## Minimum direct gap screening of crystals of space group R3

We calculate the minimum direct gap of 8 crystals of space group R3 one by one with rev-vdW-DF2 in VASP 6.6.1 until one lands within 0.020 eV of 2.558 eV. The crystal structures come from an earlier relaxation with PBEsol.

Below, the table shows the mean atomic mass already available for all candidates.

| candidate | mean atomic mass (u) |
|---|---|
| Na2TiMoO6 | 28.58 |
| HfTiCd2O6 | 54.72 |
| VBe2BO6 | 17.58 |
| VCd2BO6 | 38.26 |
| Mg2VBO6 | 20.64 |
| Ca2VBO6 | 23.79 |
| ScGa2InO6 | 39.52 |
| VZn2BO6 | 28.85 |

The choice draws on earlier results for crystals of space group R3: where the mean atomic mass is higher, the minimum direct gap is mostly smaller.

1. The first candidate is Ca2VBO6, with a minimum direct gap of 2.861 eV.
2. The result exceeds the target. We move to a higher mean atomic mass and take VCd2BO6 (38.26 u), which yields 2.548 eV.

This crystal fits the target of 2.558 eV, and the search stops here.